### Finding a crystal with a given change in volume per atom among germanium-doped crystals that contain oxygen

The task: find one of 13 germanium-doped crystals that contain oxygen whose change in volume per atom is 0.52 %, within 0.10 %. We calculate candidates one by one with rigid-ion Morse in LAMMPS 22 Jul 2025. Earlier work gives us the distance to the site's neighbours for all candidates. The table collects them.

```
candidate  crystal structure                      defect  mean distance to neighbours (Å)
SiO2                    Fddd  Ge-doped, cell of 36 atoms                             1.71
ZnSnO3                   R-3  Ge-doped, cell of 40 atoms                             1.91
MgSiO3                  Imm2  Ge-doped, cell of 30 atoms                             1.88
MgZnSi2O6                 R3  Ge-doped, cell of 40 atoms                             1.87
Mg2SiSnO6                 R3  Ge-doped, cell of 70 atoms                             1.89
TiO2                I4_1/amd  Ge-doped, cell of 54 atoms                             1.91
ZrO2                  rutile  Ge-doped, cell of 24 atoms                             1.96
Ba3SiO5               I4/mcm  Ge-doped, cell of 72 atoms                             1.69
MnSnO3                   R3c  Ge-doped, cell of 40 atoms                             1.93
Sr4SnO6                 R-3c  Ge-doped, cell of 44 atoms                             1.92
Al2SiO5                  P-1  Ge-doped, cell of 32 atoms                             1.70
Zn2SiO4                I-42d  Ge-doped, cell of 28 atoms                             1.71
Li2SiO3               Cmc2_1  Ge-doped, cell of 36 atoms                             1.71
```

Earlier data on germanium-doped crystals that contain oxygen show a trend. Those with a larger distance to the site's neighbours mostly have a smaller change in volume per atom. We let this trend guide the search.

The search begins with Ge-doped MnSnO3, at a change in volume per atom of −1.86 %. Below the target. Next comes Ge-doped SiO2, with a smaller distance to the site's neighbours of 1.71 Å. It gives 1.61 %. The result lies above the target. The next candidate needs a larger distance to the site's neighbours. We take Ge-doped MgZnSi2O6 (1.87 Å) and get 0.92 %. Too high. Ge-doped ZnSnO3 has a larger distance to the site's neighbours, 1.91 Å. Its result is −1.52 %. A straight line through the two latest results points to a distance to the site's neighbours near 1.88 Å. The remaining candidate closest to this is Ge-doped MgSiO3 (1.88 Å). The calculation yields 1.50 %. The linear estimate gives a distance to the site's neighbours of about 1.89 Å. Of the crystals left, Ge-doped Mg2SiSnO6 lies nearest, at 1.89 Å. We get 0.51 %. So this crystal is the one we want. The search ends.